**Selecting one of the films that contain tellurium by its electron affinity**

This experiment searches 13 films that contain tellurium for an electron affinity of 3.82 eV, with a tolerance of 0.06 eV. The electron affinity of each candidate is obtained separately with PBEsol in GPAW 26.7.0. Earlier calculations give the following values of band gap for the candidates.

| candidate | crystal structure | film | band gap (eV) |
|---|---|---|---|
| NaInTe2(101) | I4/mcm | 10.8 Å | 0.90 |
| Sn3TeSe3S2(110) | – | 8 Å, Te at the surface | 0.39 |
| BiSbTe2S(010) | Cm | 8.4 Å | 0.50 |
| Ca2Ge2Te3Se3(010) | Cm | 9.6 Å | 0.82 |
| Cd5HgTe3Se3(010) | Cm | 13.4 Å | 0.83 |
| Zn2TeSe(11-20) | R3m | 4.1 Å | 2.41 |
| ZnAlSbTe(11-20) | R3m | 8.7 Å | 1.16 |
| Pb4TeSe2S(100) | I4/mmm | 9.2 Å | 0.38 |
| Ca2TeSe(11-20) | R3m | 9.5 Å | 2.45 |
| NaGaTe2(101) | I4/mcm | 10.4 Å | 0.93 |
| Cd5Te4Se(010) | R3m | 9.1 Å | 1.37 |
| HgTe(10-10) | wurtzite | 15.9 Å | 0.23 |
| HgCdTe2(11-20) | P3m1 | 6.9 Å | 1.46 |

Among films that contain tellurium, earlier calculations indicate that a larger band gap usually goes with a smaller electron affinity, and the search is guided accordingly. Candidate 1: Zn2TeSe(11-20). Result: 3.16 eV. Below target. Next: HgCdTe2(11-20), smaller band gap (1.46 eV). Result: 3.85 eV. That identifies the crystal in question, and the search stops here.